Locating the biaxial strain in the (0001) plane at which GaAs (wurtzite) reaches a set volume per atom

Find the biaxial strain in the (0001) plane for which the volume per atom of GaAs (wurtzite) is 24.1 Å³, to within 0.1 Å³. The volume per atom comes from MS2 calculations in GPAW. The available settings are -3, -1.5, 0, +1.5 and +3 %. There are no runs at any other setting.

The first run is at 0 % and gives 23.0 Å³.

Current value: too low. The physics says that stretching a crystal usually gives it more volume, so the next setting is +3 %, and it yields 24.1 Å³. That is within the tolerance, so the search stops here.